The task is to determine the isotropic strain that brings the pressure of Na2S (antifluorite) to -2.12 GPa, allowing a deviation of 0.10 GPa. Each run is a PBEsol calculation in the unnamed code. Consider only -3, -2.5, -2, -1.5, -1, -0.5, +0.5, +1, +1.5, +2, +2.5 and +3 %, since runs at any other setting are not possible here.

Start with +2 %. The result is -1.54 GPa. With the value too high, the next setting is chosen on the side indicated by the fact that compressing the lattice raises the pressure. This is +2.5 %, and the result is -1.86 GPa.

A straight line through the last two runs reaches the target at about +2.91 %. The nearest available setting is +3 %, which gives -2.16 GPa. This lies within the tolerance, and the search ends.